Among 9 crystals of space group Cmmm, the one with a formation energy of -1.8284 eV/atom is to be found, to within 0.0800 eV/atom. The candidates are calculated one at a time in VASP with PBEsol.

For each candidate, the mean nearest-neighbour distance has been calculated before. The values are as follows.

```
candidate  mean nearest-neighbour distance (Å)
Y3TiN4                                   2.281
AgAu3                                    2.877
Ge3SnSe4                                 2.796
W2MoO9                                   1.901
NbPO4                                    1.763
SrMn2O3                                  2.030
NbSnS4                                   2.455
TaAlCu                                   2.735
AgMo                                     2.631
```

The choice of candidates can be guided by earlier results for crystals of space group Cmmm. In those, the formation energy was mostly higher when the mean nearest-neighbour distance was larger.

The first candidate is Ge3SnSe4, for which a formation energy of -0.2795 eV/atom is obtained. The result lies above the target. For this reason Y3TiN4 is taken next, as its mean nearest-neighbour distance is smaller (2.281 Å). A value of -1.8000 eV/atom is obtained. With this crystal the target is reached, so no further candidates need to be calculated.